This search fixes the biaxial strain in the (110) plane for which Cu2ZnSnSe4 (I-42m) reaches a strain normal to the plane of 1.847 %, give or take 0.200 %. Calculations: PET-OMAD-S, UPET. We can run the calculations only at -2, -1, +1 and +2 %.

Starting point -1 %. Result: 0.874 %. The current value is too low. Because a crystal that is stretched in a plane usually gets thinner across it, the search continues with -2 % and gets 1.762 %. This meets the target of 1.847 %, so no further runs are needed.